To find the biaxial strain in the (110) plane at which Ba2ZrHfO6 (P4/mmm) has a minimum direct gap of 3.279 eV (within 0.008 eV), I ran a series of LDA calculations in FLEUR. Structural relaxation was carried out separately, with PBEsol, prior to these calculations. No settings other than -2.4, -1.6, -0.8 and 0 % can be used for the runs.

At 0 %, the calculation gives 3.379 eV. An extreme setting was used first, and the value it produced is too high. The remaining options are all on one side, so the next run is at −1.6 %, with the result 3.284 eV. The result is within the tolerance, which ends the search after two runs.